Among 8 sheets that contain tin, we look for one with a minimum direct gap within 0.040 eV of 1.513 eV. Calculations with rVV10 in the unnamed code are run for one candidate at a time. We begin from earlier calculations, which give the following mean nearest-neighbour distance for the candidates.

| candidate | form | mean nearest-neighbour distance (Å) |
|---|---|---|
| GeSnBi4S8 | single layer | 2.776 |
| GeSnBi4Te8 | 2 layers | 3.101 |
| Nb2Sn3S10 | single layer | 2.496 |
| Pt2Sn3S10 | single layer | 2.508 |
| ZrSnS4 | 2 layers | 2.589 |
| HfSn3S8 | 2 layers | 2.601 |
| SnPb3O4 | 2 layers | 2.294 |
| FeSn2C6N6 | single layer | 1.357 |

Earlier results for sheets that contain tin show that those with a larger mean nearest-neighbour distance mostly have a smaller minimum direct gap. This guides the choice.

1. First, ZrSnS4 is calculated. The result is 0.768 eV.
2. Too low. A smaller mean nearest-neighbour distance should help, so the next candidate is SnPb3O4, with a mean nearest-neighbour distance of 2.294 Å. It gives 1.521 eV.

The search is therefore complete after two runs, and this crystal is the answer.